The question is which strain along [100] under uniaxial stress brings the volume per atom of GaTlTeSe (Fmmm) to 27.545 Å³ within 0.020 Å³. I calculate this with PET-OMAD-S in UPET. My calculations cover -1.6, -0.8, 0, +0.8 and +1.6 % and nothing else.

At 0 %, the first result is 27.593 Å³.

Because stretching a crystal usually gives it more volume and the current value is too high, the next setting to try is −1.6 %. It gives 27.432 Å³.

A straight line through the last two runs reaches the target at about −0.48 %. The nearest available setting is −0.8 %, which gives 27.513 Å³.

No setting meets the tolerance. The target of 27.545 Å³ lies between the results for −0.8 % and 0 %, which are neighbours, but neither is close enough. The closest is −0.8 % with 27.513 Å³, and a straight line between the two results reaches the target at about −0.48 %.

For reference, here are all of these runs in the order in which I carried them out.

| strain (%) | volume per atom (Å³) |
|---|---|
| 0 | 27.593 |
| −1.6 | 27.432 |
| −0.8 | 27.513 |